Searching crystals that contain gallium for a chosen minimum direct gap

This part looks for a crystal among 11 crystals that contain gallium whose minimum direct gap is 4.09 eV, with a tolerance of 0.20 eV. Candidates are calculated one after the other with GLLB-SC, using GPAW. The crystal structures used here had been relaxed beforehand with a different method, r2SCAN.

For every candidate, the mean atomic mass is already available, as shown below.

\begin{tabular}{lr}
\hline
candidate & mean atomic mass (u) \\
\hline
Ga3As2P (I-4m2) & 65.0 \\
Ga2InAs3 (Cmc2\_1) & 79.8 \\
LiGaTe2 (I-42d) & 83.0 \\
GaAlN2 (P-4m2) & 31.2 \\
Al2GaN3 (P-3m1) & 27.6 \\
Al3GaAs2P2 (Pm) & 45.3 \\
GaIn3P4 (Cm) & 67.3 \\
CsGaO2 (Fd-3m) & 58.7 \\
Ga2CdSe4 (I-4) & 81.1 \\
AlGaS3 (Cc) & 38.6 \\
ZnGa2S4 (I-4) & 47.6 \\
\hline
\end{tabular}

Among crystals that contain gallium, the minimum direct gap has mostly been found to decrease as the mean atomic mass becomes higher in earlier results, so this helped decide which candidate to try next.

For the first candidate, GaAlN2, the calculated minimum direct gap is 4.56 eV.

The result lies above the target, so AlGaS3 is tried next, as its mean atomic mass is higher (38.6 u). It gives 4.06 eV.

With this value inside the tolerance, this crystal is the one that was looked for.